My goal was to find, among 14 crystals of space group P-6m2 that contain carbon, one whose density comes to 18.0 g/cm³ within 0.5 g/cm³. I ran PBE calculations in the unnamed code for one candidate at a time.

Here are the candidates with their mean atomic mass, which I had beforehand:

| candidate | mean atomic mass (u) |
|---|---|
| WC | 97.93 |
| Si2C | 22.73 |
| B3C2 | 11.29 |
| Ti2C5 | 22.26 |
| B2C3 | 11.53 |
| SiC5 | 14.69 |
| Cr2AlC | 35.75 |
| SiHC | 13.70 |
| KCdCO3F | 32.93 |
| C | 12.01 |
| Si2B2C | 17.96 |
| W5C | 155.20 |
| Nb3C2 | 60.55 |
| W2MoC4 | 73.10 |

For crystals of space group P-6m2 that contain carbon, previous results suggest that a higher mean atomic mass tends to mean a higher density, and I picked candidates accordingly.

I started with Si2C, whose density came out at 2.9 g/cm³.

As the last result was too low, the search moved to a higher mean atomic mass and took W5C (155.20 u), giving 17.7 g/cm³.

So this one fits, and I did not need to look further.